A worked search: the formation energy of crystals that contain mercury

In this example we had 9 crystals that contain mercury and wanted to find one with a formation energy of −0.26 eV/atom, within 0.06 eV/atom. We calculated the formation energy with PBEsol in Quantum ESPRESSO, one candidate at a time.

To guide the search, we used the mean atomic mass, which was already known for all candidates. The table below gives it.

| candidate | mean atomic mass (u) |
|---|---|
| Hg4Se3S (Pm-3m) | 134 |
| Li2HgGeO4 (C222_1) | 44 |
| Zn5HgTe4Se2 (P3m1) | 100 |
| Ba2Ca2Cu3HgO8 (P4/mmm) | 55 |
| Mg3HgTe4 (R3m) | 98 |
| MgHgTeSe (P3m1) | 108 |
| Hg5TeSeS3 (R3m) | 131 |
| ZnHg4Te4Se (R3m) | 146 |
| In6AgHg (P-6m2) | 125 |

Among crystals that contain mercury, a higher mean atomic mass had mostly gone together with a higher formation energy in earlier results. This pattern helped us decide which candidate to try. We began with Li2HgGeO4 and obtained a formation energy of −1.58 eV/atom. We were below the target. Following the rule of thumb, we tried In6AgHg, whose mean atomic mass of 125 u is higher. The result was 0.04 eV/atom. From a linear estimate through the last two points, the target lay near a mean atomic mass of 110 u. The nearest candidate left was MgHgTeSe, with 108 u. Its result was −0.52 eV/atom. This search did not find a crystal, and it is worth seeing why it stopped. The results so far, read through the search rule, placed the wanted mean atomic mass between 108 u and 125 u, and no untried candidate lay in that range. The closest one was MgHgTeSe, with −0.52 eV/atom. In total the search took three runs.